The task is to find, among 10 crystals of four elements, one with a band gap of 1.38 eV ± 0.10 eV. The candidates are calculated one after another with LDA in CP2K. Structural relaxation preceded the calculations and was done with PBEsol. The mean atomic mass of each candidate is known beforehand. The values are:

| candidate | structure | mean atomic mass (u) |
|---|---|---|
| MnCr3AlGa | P4mm | 51.3 |
| Sc4AlInN6 | C2/m | 33.8 |
| VTl2CS | P-6m2 | 100.8 |
| YSc4InN6 | C2/m | 39.0 |
| Ti4AlInN2 | P-6m2 | 45.2 |
| FeCuSn2O6 | R3 | 45.3 |
| Al4InBN6 | P3m1 | 26.5 |
| Mg2ZrTiO6 | R3 | 28.4 |
| Al5In2AsP6 | Cm | 44.7 |
| ScInB2O6 | R32 | 27.7 |

For crystals of four elements, earlier results suggest that a higher mean atomic mass usually comes with a smaller band gap, so the choice follows that trend.

1. First, MnCr3AlGa is calculated, with a band gap of 0.00 eV.
2. Since the value falls short of the target, we turn to a crystal with a lower mean atomic mass, ScInB2O6 (27.7 u). Its result is 3.55 eV.
3. From a linear estimate, the target corresponds to a mean atomic mass of roughly 42.1 u. We therefore calculate Al5In2AsP6, whose mean atomic mass of 44.7 u is nearest to this, and obtain 1.42 eV.

This matches the target of 1.38 eV within the tolerance. The crystal sought has been found.